### Biaxial strain in the (10-10) plane and the mean nearest-neighbour distance of Ti2AlC (P6_3/mmc): locating a target value

The task is to find the biaxial strain in the (10-10) plane at which Ti2AlC (P6_3/mmc) has a mean nearest-neighbour distance of 2.3012 Å. A deviation of 0.0010 Å is allowed. Each run is a calculation with HSE06, done in the unnamed code. Only the following settings can be computed: 0, +1.5, +3 and +4.5 %.

The first run is at +1.5 %. It gives 2.2953 Å. We have a value that is too low. It is known that stretching a crystal usually moves its atoms apart. This points to +4.5 % as the next setting. That run gives 2.3082 Å. By a linear estimate, the target is reached at about +2.9 %. We take +3 %, the nearest setting. The run gives 2.3018 Å. The result lies within the tolerance. We are done after three runs.